# Band gap of AlGaInAs3 (Pmm2) as a function of strain along [001] under uniaxial stress

This section finds, by PBE0 calculations in VASP 6.6.1, the strain along [001] under uniaxial stress at which the band gap of AlGaInAs3 (Pmm2) comes within 0.01 eV of 1.97 eV. Structures: relaxed with PBEsol prior to the calculations reported here. Calculations are available only at -0.75, 0, +0.75 and +1.5 %.

The search begins at 0 % with a result of 2.00 eV. Too high, and with a single point the direction is undetermined. A second run at +0.75 % yields 1.97 eV. This satisfies the tolerance for the target value 1.97 eV, and the search ends after two runs.